We want the biaxial strain in its plane at which GaSe (single layer) has an ionisation energy of 5.81 eV, to within 0.01 eV. To find it we run PBEsol in Quantum ESPRESSO at several settings. Calculations can be done at -2, -1, 0, +1 and +2 %, and at no other setting.

We start at 0 % and get 5.86 eV.
Too high, but one point says nothing about the direction. A second run at +1 % gives 5.81 eV.
That meets the target of 5.81 eV within the tolerance, so no further runs are needed.